## Finding a crystal with a target effective hole mass among crystals of three elements

Among 11 crystals of three elements, we want one with an effective hole mass of 1.44 mₑ, give or take 0.04 mₑ. The calculations use PBE in the unnamed plane-wave code and treat one candidate per run.

Earlier calculations give the minimum direct gap of each candidate, listed in the table below.

```
candidate  structure  minimum direct gap (eV)
AlIn2N3         C2/m                      1.0
LiAuO           Fddd                      0.7
ScAlO3        P4/mbm                      2.3
LiScO2      P6_3/mmc                      3.8
YSc2N3          Cmcm                      0.5
Al5AsP4          R3m                      2.3
HfWO5           Pmm2                      1.5
YTaO4          P-4m2                      2.8
Hf3Si3N8        Imm2                      1.4
ScInO3          R-3c                      1.9
Zr4SeS7          R3m                      0.4
```

In earlier results for crystals of three elements, the effective hole mass has mostly been larger where the minimum direct gap is larger, so the minimum direct gap serves as a guide for picking candidates.

The search begins with AlIn2N3, whose effective hole mass is 0.47 mₑ. That is too low, so the next candidate has a larger minimum direct gap: YTaO4, with 2.8 eV. It gives 1.42 mₑ. That settles it after two runs: this crystal is the one we were looking for.